Using r2SCAN+D3(BJ) in VASP, we searched for the biaxial strain in the (0001) plane that brings the minimum direct gap of MgZnO2 (R-3m) to 3.69 eV, with a tolerance of 0.03 eV. The calculations could only be carried out at 0, +1.5, +3 and +4.5 %, so the answer has to be read from these settings.

Our starting point was 0 %, where the calculation gave 3.80 eV.

After the first run, made at an extreme of the range, came out too high, the direction of the search was fixed, and the following run at +1.5 % produced 3.68 eV.

The result matches the target of 3.69 eV within the tolerance, and with two runs made the search was finished.